We want to find the pressure at which KSbF6 (P4_2/mcm) has a lattice parameter c of 9.1189 Å, to within 0.0500 Å. The calculations use PBEsol in VASP. Only the settings 0, 2.5, 5 and 10 GPa can actually be computed here.

At 2.5 GPa, the first result is 9.3934 Å. We are too high at the moment. Recall that pressure usually shortens the lattice parameters. Following that, we try 10 GPa next, which gives 8.7492 Å. A linear estimate from the last two points puts the target near 5.7 GPa, so we run at 5 GPa, the closest setting, and get 9.1194 Å. This lands close enough to 9.1189 Å, and we stop.